Calculations with PBE in ABINIT are made one candidate at a time to find which of 12 films with (11-20) faces has an electron affinity of 3.870 eV, within 0.100 eV. The table lists the band gap of the candidates, as obtained in earlier calculations.

| candidate | crystal structure | film | band gap (eV) |
|---|---|---|---|
| Si2GeSn(11-20) | R3m | 8.2 Å, H-capped | 1.131 |
| Al2CO(11-20) | P-6m2 | 10.4 Å | 2.337 |
| AlGa2P3(11-20) | P3m1 | 7.8 Å | 1.341 |
| Ga2SbP(11-20) | P3m1 | 4.1 Å | 1.552 |
| Li4SeS(11-20) | R-3m | 6.2 Å | 2.944 |
| Al4GaP5(11-20) | R3m | 7.8 Å | 1.390 |
| YBiO3(11-20) | P3m1 | 7.5 Å | 2.664 |
| GaAlP2(11-20) | R3m | 3.9 Å | 2.081 |
| Cs3HBr2(11-20) | P-6m2 | 4.9 Å | 2.685 |
| Li2NbBiO6(11-20) | R-3 | 10.5 Å | 0.813 |
| Si5Sn(11-20) | P3m1 | 8.0 Å, H-capped | 1.204 |
| ScTaPd2Sn2(11-20) | R3m | 4.5 Å | 0.218 |

In earlier results for films with (11-20) faces, the electron affinity is mostly smaller when the band gap is larger. This relation is used to select the next candidate.

The search starts with YBiO3(11-20), which gives 1.710 eV.

The result is too low. The next candidate, AlGa2P3(11-20), has a smaller band gap (1.341 eV) and gives 4.176 eV.

Drawing a straight line through the two latest results gives a band gap of roughly 1.505 eV. Among the candidates left, Ga2SbP(11-20) (1.552 eV) is closest and gives 3.771 eV.

This matches the target within the tolerance, so this crystal is the one sought.